Finding the strain along [001] under uniaxial stress at which AlGa2Ag3O6 (C2/m) reaches the wanted band gap

For AlGa2Ag3O6 (C2/m), the aim is to find the strain along [001] under uniaxial stress at which the band gap becomes 2.846 eV, within 0.005 eV. This was done with DD-r2SCANH, using VASP 6.6.1. The crystal structures were relaxed beforehand with a different method, r2SCAN. I should say that runs are possible at -1, 0, +1 and +2 % and at nothing in between.

At +1 %, the first calculation gave 2.785 eV. That is too low, and from one run alone it isn't clear which way to go, so the second run was at +2 %. It gave 2.750 eV.

Going by a straight line through the last two points, the target should be reached near −0.7 %. The nearest available setting, −1 %, gave 2.843 eV. This result is close enough to 2.846 eV, so no further runs are needed. The search took three runs in total.